# Setting the Fermi velocity of Rh (fcc) by means of pressure

Runs with PBEsol in Quantum ESPRESSO 7.5 are used to find the pressure at which Rh (fcc) reaches a Fermi velocity of 6.527 ×10⁵ m/s. A deviation of up to 0.020 ×10⁵ m/s is accepted. Calculations are available only at 0, 3, 6 and 12 GPa.

Run 1 is at 0 GPa and gives 6.198 ×10⁵ m/s. A value that is too low came from the first run. That run used a setting at the end of the range. The remaining candidates all lie on one side. 3 GPa comes next. The result is 6.285 ×10⁵ m/s. A linear estimate gives about 11.3 GPa. The run is made at 12 GPa, as close as the settings allow. The result is 6.525 ×10⁵ m/s. This value is close enough to the target. The search is complete.

The runs described above are listed below in the order in which they were made.

```
pressure (GPa)	mean Fermi velocity (×10⁵ m/s)
0	6.198
3	6.285
12	6.525
```